For BaSrTi2O6 (Amm2), the biaxial strain in the (010) plane is varied until the strain normal to the plane is within 0.06 % of 0.65 %. The runs use CHGNet 0.3.0+D3(BJ) in the chgnet package. No runs can be made at settings other than -1, -0.5, +0.5 and +1 %.

The initial run is at +0.5 %. It gives −0.27 %.

The value so far is too low. Since a crystal that is stretched in a plane usually gets thinner across it, the next setting is −1 %, which gives 0.63 %. The value falls inside the tolerance, which ends the search.